Determination of the number of layers at which SnO (P4/nmm) attains a specified ionisation energy

A value of the number of layers is sought for which SnO (P4/nmm) has an ionisation energy of 4.54 eV, within 0.06 eV. The ionisation energy is calculated with PBE+rVV10L using VASP. All crystal structures had first been relaxed with PBE+D3(BJ) before the values were calculated. Runs are limited to the following settings: 1, 2, 3 and 4 layers.

The search is begun at 4 layers, where 4.28 eV is found. The first run was made at an extreme of the available settings, and the value obtained was too low. Only the settings on one side therefore remain, and 3 layers is taken next. It gives 4.36 eV.

The last step went in the right direction but not far enough, so 2 layers is tried next. It gives 4.58 eV. The tolerance is met, and no further runs are needed. In all, three runs were made.